We look for a crystal with an effective electron mass of 0.40 mₑ, within 0.01 mₑ. There are 9 crystals of space group P-4m2 to choose from. Each candidate is calculated on its own, with r2SCAN in VASP 6.6.1. Earlier calculations give the minimum direct gap of each candidate. The table lists them.

```
candidate  minimum direct gap (eV)
CdPbSe2                       1.44
GaBN2                         3.94
AlBN2                         3.63
Mg4Te3Se                      2.78
KMgScN2                       2.76
Al2CS                         1.76
TiGeO4                        2.76
Hf3SnO8                       3.30
InBN2                         1.12
```

Earlier results for crystals of space group P-4m2 show a pattern. Those with a larger minimum direct gap mostly have a larger effective electron mass. This guides our choice. We start with Al2CS. Its effective electron mass comes out as 0.27 mₑ. Too low. We move to a larger minimum direct gap and choose Mg4Te3Se, whose minimum direct gap is 2.78 eV. The result is 0.24 mₑ. With Mg4Te3Se, we are further from the target than before. The rule of thumb is not exact, and the minimum direct gap is not the whole story. We continue. Since the result is too low, the next candidate has a larger minimum direct gap. GaBN2 (3.94 eV) gives 0.46 mₑ. A straight line through the last two results puts the target at a minimum direct gap of about 3.62 eV. Of the crystals left, AlBN2 comes nearest, with 3.63 eV. It gives 0.40 mₑ. This value is close enough to 0.40 mₑ. We have found our crystal.